## Finding the biaxial strain in the (0001) plane at which TaNb2C3 (P-6m2) has the desired density

The aim is to find the biaxial strain in the (0001) plane at which the density of TaNb2C3 (P-6m2) comes to 8.56 g/cm³, within 0.04 g/cm³. Calculations with PBEsol in GPAW are used for this. Runs may be made at -1.2, 0, +1.2 and +2.4 %. No other settings are possible.

Starting at +2.4 %, the result is 8.32 g/cm³. It is known that stretching a crystal usually lowers its density. With the current value too low, this points to +1.2 % as the next setting, which gives 8.49 g/cm³.

The direction was correct but the distance insufficient, so 0 % is tried next. It yields 8.67 g/cm³. Since 0 % and +1.2 % are neighbours among the available settings and bracket the target of 8.56 g/cm³ without either meeting the tolerance, no suitable setting exists. The better of the pair is +1.2 %, which gives 8.49 g/cm³. A linear fit between the two results puts the crossing at about +0.7 %.